## Target band gap of GaN (zinc blende): scan in share of Ga replaced by B

Calculations with GPAW 26.7.0 at the rSCAN level are used to find the share of Ga replaced by B at which GaN (zinc blende) has a band gap of 4.97 eV ± 0.10 eV. Before the property calculations, each structure was relaxed with HSE06. The data set contains runs at 0, 25, 50, 75 and 100 % and at no other settings.

Starting value: 4.27 eV at 75 %. Below target, direction unknown. Next run at 25 %: 3.13 eV. Wrong direction. Next run at 100 %, on the opposite side: 5.03 eV. The result matches 4.97 eV within the tolerance. The search ends after three runs. An exact value of 4.97 eV corresponds, by interpolation, to about 98.0 %.